To find the strain along [010] under uniaxial stress that brings the volume per atom of TiSi2O6 (C2) to 15.11 Å³, within a tolerance of 0.03 Å³, a sequence of PBEsol calculations was run with ABINIT. Because runs can be performed only at 0, +1.2, +2.4 and +3.6 %, the discussion that follows is confined to these settings.

The opening run is made at 0 % and returns 14.69 Å³. The result so far was too low, and since stretching a crystal usually gives it more volume, the next run used +2.4 %, which gave 15.10 Å³. This lies within the tolerance, and the search ended there.